The search covers 16 crystals that contain sulfur. Target: a density of 4.36 g/cm³, within 0.20 g/cm³. Each run is one r2SCAN calculation in VASP 6.6.1 for one candidate.

We already have the mean atomic mass for all candidates. They are listed here.

| candidate | mean atomic mass (u) |
|---|---|
| GeSb2Te2S2 (Imm2) | 90.8 |
| HgPb2TeS2 (P3m1) | 134.5 |
| La3Te2S (I4/mmm) | 117.3 |
| LaMgNi2S6 (Fm-3m) | 47.3 |
| Al2GaInS6 (P-6m2) | 43.1 |
| MgAlGaS4 (R3m) | 35.6 |
| Pb4Te2SeS (P4/mmm) | 149.4 |
| HfPdTe2S2 (P2/m) | 100.7 |
| ZnCu2PbS4 (I-42m) | 66.0 |
| Mg3ZnSe2S2 (Cmm2) | 45.0 |
| Zn2CdSeS2 (I-4m2) | 64.4 |
| Zn3Be2HgS6 (P3m1) | 50.6 |
| Zn3CdSeS3 (Amm2) | 60.5 |
| AlWS4 (Cmmm) | 56.5 |
| Cd5Te2Se2S (Imm2) | 100.7 |
| Zn4TeSeS2 (Cm) | 66.5 |

In crystals that contain sulfur, mean atomic mass and density mostly rise together: a higher mean atomic mass goes with a higher density. Earlier results show this, and we use it here. The first candidate is ZnCu2PbS4. Its density comes out at 5.31 g/cm³. Above the target. Next candidate: Mg3ZnSe2S2, with a lower mean atomic mass of 45.0 u. Result: 3.18 g/cm³. A straight line through the last two results reaches the target at a mean atomic mass near 56.6 u. The closest candidate still left is AlWS4 (56.5 u), which gives 4.94 g/cm³. From a straight line through the two most recent points, a mean atomic mass of about 52.7 u is expected to meet the target. Among those left, Zn3Be2HgS6 (50.6 u) is nearest, and its result is 4.47 g/cm³. This is the crystal we wanted. It took four runs.